Question: at which pressure does the lattice parameter b of H4C5 (P2_1/c) reach 5.72 Å, within 0.01 Å? I answer it with rVV10 calculations in VASP. Runs are possible at 0, 0.5, 1 and 1.5 GPa only, so I have to work with those points.

The first setting I try is 0 GPa. Result: 5.84 Å.

Pressure usually shortens the lattice parameters. With the current value too high, that points me to 1 GPa, and the run there gives 5.75 Å.

From a straight line through the last two runs the target should lie at about 1.33 GPa. At 1.5 GPa, the closest I can use, I get 5.71 Å.

This is close enough to 5.72 Å, and the search ends.